Calculations with PET-OMat-S in UPET are used to find the share of Al replaced by Sc at which GaAl3N4 (Pm) has a mean nearest-neighbour distance of 1.9292 Å, within 0.0080 Å. The workflow accepts 0, 33.3, 66.7 and 100 % as settings and no others.

At 0 %, the first run yields 1.9077 Å. With the first run at an end of the range and its value too low, only one direction is left to explore. The workflow continues with 66.7 %: 1.9698 Å. From the last two runs, a linear estimate places the target at about 23 %. At 33.3 %, the nearest setting available, the result is 1.9271 Å. This value is close enough to the target, and the search stops here.

All runs from the steps above are collected in the following table in chronological order.

| share replaced (%) | mean nearest-neighbour distance (Å) |
|---|---|
| 0 | 1.9077 |
| 66.7 | 1.9698 |
| 33.3 | 1.9271 |